At which biaxial strain in the (0001) plane does the density of VMoN2 (P-6m2) reach 7.965 g/cm³, within 0.009 g/cm³? Calculations with r2SCAN in VASP answer this. Runs are possible only at -1.5, -1, -0.5 and 0 %.

At −1 %, the first run gives 7.905 g/cm³.

So far the result is too low. Because stretching a crystal usually lowers its density, the search turns to −1.5 %. The run there gives 7.964 g/cm³. The target of 7.965 g/cm³ is met within the tolerance, and the search is complete after two runs.